# Dependence of the lattice parameter b of Mg2Cd2TeS3 (Pmmm) on pressure

For Mg2Cd2TeS3 (Pmmm), the pressure is sought that gives a lattice parameter b of 5.55 Å to within 0.01 Å. Each setting is evaluated with CHGNet 0.3.0 in the chgnet package. Runs can be carried out at 0, 2, 4 and 8 GPa, and at no other settings.

Starting at 4 GPa, the calculation returns 5.49 Å.

Given that pressure usually shortens the lattice parameters, and that the present value is too low, the setting 0 GPa follows. Its result is 5.62 Å.

According to a linear estimate from the last two runs, the target lies at about 2.2 GPa. A run at the nearest available setting, 2 GPa, gives 5.55 Å.

This lies within the tolerance, and the search ends.